**Which of the films that contain cadmium has the wanted ionisation energy**

The search covers 9 films that contain cadmium and seeks an ionisation energy of 5.09 eV, within 0.04 eV. Each step is one PBE+D3 calculation in GPAW. Before these calculations, each structure was relaxed with PBEsol.

Known band gaps of the candidates, from earlier calculations:

| candidate | crystal structure | film | band gap (eV) |
|---|---|---|---|
| CdTe(110) | zinc blende | 9.2 Å | 1.483 |
| Cd2SnTeSe2(11-20) | P-3m1 | 4.2 Å | 1.404 |
| Cd2SeS(110) | P4/mmm | 5.5 Å | 0.777 |
| Mg2ZnCdO4(11-20) | P3m1 | 6.6 Å | 1.765 |
| Cd3TeSeS(010) | Cm | 8.7 Å | 1.528 |
| Cd2H2BrClO2(11-20) | P3m1 | 9.2 Å | 2.698 |
| Cd2AsCl(11-20) | P3m1 | 8.8 Å | 0.726 |
| CdO(110) | zinc blende | 10.8 Å | 0.449 |
| CdZnS2(11-20) | P3m1 | 5.9 Å | 2.290 |

For films that contain cadmium, a larger band gap has mostly gone with a higher ionisation energy in earlier results, and the choice follows this.

For Mg2ZnCdO4(11-20), the first candidate, the ionisation energy is 5.77 eV.

Since the value is too high, the next candidate has a smaller band gap: Cd2AsCl(11-20), with 0.726 eV. Result: 5.11 eV.

This is the crystal sought, and the search stops here after two runs.